At which pressure does the mean nearest-neighbour distance of AlAgO2 (P6_3/mmc) reach 1.936 Å, within 0.001 Å? This is determined by calculations with PBEsol in VASP. Calculations can be carried out at 0, 2, 4 and 8 GPa and at no other settings.

The search begins at 0 GPa, which gives 1.962 Å. The value so far is too high. Since pressure usually brings the atoms closer together, the next setting was taken on the side this indicates: 2 GPa, which gave 1.955 Å. The last two runs, joined by a straight line, put the target near 7.4 GPa. At 8 GPa, the nearest available setting, 1.936 Å is obtained. This falls within the tolerance, so no further settings were tried.